We're searching for the biaxial strain in the (010) plane that gives AlGa5N6 (Cm) a mean nearest-neighbour distance of 1.963 Å, plus or minus 0.001 Å, by running SevenNet-l3i5 in SevenNet at several settings. Runs exist for 0, +0.8, +1.6 and +2.4 %. Those are the only settings we can pick from.

The first run, at 0 %, gives 1.945 Å.

The value so far is too low. We know that stretching a crystal usually moves its atoms apart, so the next setting should lie on the side that corrects this. That points to +0.8 %, which gives 1.952 Å.

If we draw a straight line through the last two runs, it reaches the target at about +2.06 %. The nearest setting we can use is +2.4 %, and that gives 1.963 Å.

Since this is within the tolerance of the target value, there is no need for another run.